At which biaxial strain in its plane does the mean nearest-neighbour distance of Ga2TeSe (single layer) reach 2.5350 Å, within 0.0006 Å? This was determined by PET-OMat-S calculations in UPET. Only the following settings can be computed: -0.5, 0, +0.5 and +1 %.

At 0 %, the initial calculation yields 2.5386 Å.

So far the value is too high. It is known that stretching a crystal usually moves its atoms apart. The search therefore continues with -0.5 %, and the result is 2.5350 Å.

The result is within the tolerance, so no further runs are needed. The search required two runs in total.